For GaAlP2 (P-4m2) I look for the share of P replaced by As that brings the band gap to 2.143 eV, give or take 0.040 eV, using HSE06@PBE in GPAW. The structures were relaxed beforehand with PBE, not with the method used here. The settings available to me are 0, 25, 50, 75 and 100 %, and no others.

The first setting I try is 75 %. Result: 1.810 eV. Too low. With a single run I cannot tell the direction, so I make a second run at 50 %, which gives 2.029 eV.

Right direction, too small a step. Next run at 25 %: 2.161 eV. Close enough to 2.143 eV. I stop the search after three runs.

I list the runs above again in the table, in the order in which they were made.

| share replaced (%) | band gap (eV) |
|---|---|
| 75 | 1.810 |
| 50 | 2.029 |
| 25 | 2.161 |